At which share of Te replaced by S does ZrSnTe4 (single layer) have a lattice parameter b of 7.023 Å, within 0.040 Å? We answer this question with PBEsol calculations in the unnamed plane-wave code. Our runs are limited to the settings 0, 25, 50, 75 and 100 %.

The first run, at 100 %, gives 6.382 Å.

I start at one end of the range, and the result falls short. This leaves settings on one side only. With 50 %, the value becomes 6.704 Å.

We fit a straight line to the last two runs and find the target at roughly 0 %. Running at 0 %, the nearest available setting, gives 7.140 Å.

The last two runs suggest, by a straight line, that the target lies at about 13 %. We therefore run at 25 %, the closest available choice, and get 7.047 Å.

The search stops here, with four runs in total, because this value matches 7.023 Å closely enough.

To keep track of the steps, the table below sets out every run in the order in which it happens.

| share replaced (%) | b (Å) |
|---|---|
| 100 | 6.382 |
| 50 | 6.704 |
| 0 | 7.140 |
| 25 | 7.047 |